Using r2SCAN in VASP 6.6.1, we searched for the pressure giving a lattice parameter a of 4.1880 Å for CsBr (CsCl type), to within 0.0100 Å. Runs were possible only at 0, 1, 2, 3 and 4 GPa.

The first run, at 0 GPa, gave 4.3254 Å. The value was too high. Since pressure usually shortens the lattice parameters, the next run used 1 GPa, which gave 4.2458 Å. Following a straight line through the previous two runs to about 1.7 GPa, we ran at the nearest setting, 2 GPa, and obtained 4.1846 Å. That result lay close enough to the target of 4.1880 Å, so no further runs were made.